## Choosing among crystals of space group I-4 by band gap

We have 10 crystals of space group I-4. We look for one with a band gap of 3.0 eV, within 0.1 eV. Each candidate is calculated separately with r2SCAN+D4, using the unnamed plane-wave code. Earlier calculations give the volume per atom of each candidate. They are listed below.

| candidate | volume per atom (Å³) |
|---|---|
| MgZnGaAgS4 | 21.0 |
| AlAgSiS4 | 21.7 |
| AlGaCu2S4 | 18.2 |
| MgZnAlCuTe4 | 28.9 |
| InAg2BS4 | 20.0 |
| LiH2N | 7.7 |
| AlGaTe5 | 31.9 |
| MgAlGaSe4 | 25.2 |
| AlAgSiTe4 | 30.5 |
| Zn2GaPN4 | 10.5 |

What do earlier results tell us? For crystals of space group I-4, the band gap is mostly smaller when the volume per atom is larger. We pick candidates with this in mind. First we calculate AlGaCu2S4. This gives 1.8 eV. The result lies below the target. So we turn to LiH2N, which has a smaller volume per atom of 7.7 Å³. Its value is 3.9 eV. The last two results define a straight line. On it, the target falls at a volume per atom of about 12.2 Å³. Zn2GaPN4 comes closest, with 10.5 Å³, and gives 2.9 eV. The search ends here, since this crystal is the one we looked for.